# Searching crystals of space group Pmm2 that contain arsenic for a wanted transverse speed of sound

We search 12 crystals of space group Pmm2 that contain arsenic for one whose transverse speed of sound equals 2.056 km/s within 0.080 km/s. Each candidate in turn gets a calculation with PET-OMat-S in UPET.

We start from the mean atomic mass of each candidate, which the table gives:

```
candidate     mean atomic mass (u)
Al3BAsP3                        32
AlIn5As6                        88
Ge2SnAs                         85
AlGaIn2As2P2                    67
AlInAsP                         62
CaMgAsI                         67
CaMgAsCl                        44
AlBSbAs                         59
Al4SbAsP2                       46
Al6Sb3As2P                      59
CaMgAsBr                        55
AlGaIn2SbAs3                    84
```

The choice follows a trend from earlier results for crystals of space group Pmm2 that contain arsenic: those with a higher mean atomic mass mostly have a lower transverse speed of sound. We begin with CaMgAsCl and obtain 2.800 km/s. This is too high, so the next candidate has a higher mean atomic mass: AlBSbAs, with 59 u. It gives 3.012 km/s. Against the rule of thumb, AlBSbAs takes us further from the target. The mean atomic mass does not decide the outcome alone. Since the value is too high, we choose Ge2SnAs, with a higher mean atomic mass of 85 u. The calculation gives 2.042 km/s. This value meets the target of 2.056 km/s, so the search has found its crystal.